# Crystals of three elements: screening by elastic constant C44

The aim is an elastic constant C44 of 64.6 GPa, within 6.0 GPa, among 15 crystals of three elements. Each candidate gets its own PET-MAD-S 1.6 calculation in UPET.

Known mean nearest-neighbour distances of the candidates, taken from earlier calculations:

| candidate | structure | mean nearest-neighbour distance (Å) |
|---|---|---|
| Ti2AlCu | I4/mmm | 2.759 |
| Hg2SeS | R-3m | 2.809 |
| ScTaP2 | P-3m1 | 2.559 |
| BaLi4La | F-43m | 3.320 |
| Re2MoO9 | P-3m1 | 1.863 |
| CdHg3Te4 | P-43m | 2.841 |
| Hf2SiN4 | I-42d | 1.838 |
| MgSnN2 | P3m1 | 2.045 |
| V3WAs4 | P-3m1 | 2.494 |
| Cd5TeS4 | R3m | 2.566 |
| Si6GeC3 | R3m | 1.962 |
| CsRbH2 | R-3m | 3.045 |
| Li2ZnAl | Heusler | 2.671 |
| ReWO6 | P4/mmm | 1.873 |
| LaPd3Se4 | Pm-3n | 2.567 |

Earlier results for crystals of three elements show that those with a larger mean nearest-neighbour distance mostly have a lower elastic constant C44. This guides the choice among the candidates. A first calculation on V3WAs4 returns 168.8 GPa. The result lies above the target, so the search moves to a larger mean nearest-neighbour distance. BaLi4La, at 3.320 Å, gives 5.0 GPa. The linear estimate from the last two results is a mean nearest-neighbour distance of about 3.019 Å. Of the crystals left, CsRbH2, at 3.045 Å, is nearest, and it gives 12.8 GPa. Since this falls short, a candidate with a smaller mean nearest-neighbour distance is chosen: Li2ZnAl (2.671 Å), which returns 59.6 GPa. This is the crystal we were looking for, so the search stops here.